For Ga2In6Se5S3 (Pm), the biaxial strain in the (001) plane is sought at which the band gap equals 1.49 eV within a tolerance of 0.03 eV. The calculations are done with HSE06@PBE in GPAW. The geometries used here come from a relaxation carried out beforehand with PBE+D3(BJ). Only the settings -2.4, -1.6, -0.8 and 0 % are available for the runs.

A first run is made at 0 %. It gives 1.24 eV. The first run, at the extreme setting, gave a value that was too low, which leaves only one direction open. The run at −1.6 % comes next and yields 1.57 eV. As the target lies between the results at −1.6 % and 0 %, a setting between them, −0.8 %, is tried next. It gives 1.40 eV. Since −1.6 % and −0.8 % are adjacent settings whose results enclose the target of 1.49 eV, and neither lies within the tolerance, no suitable setting exists. The best available is −1.6 %, giving 1.57 eV. A linear estimate between the two results puts the target at about −1.22 %.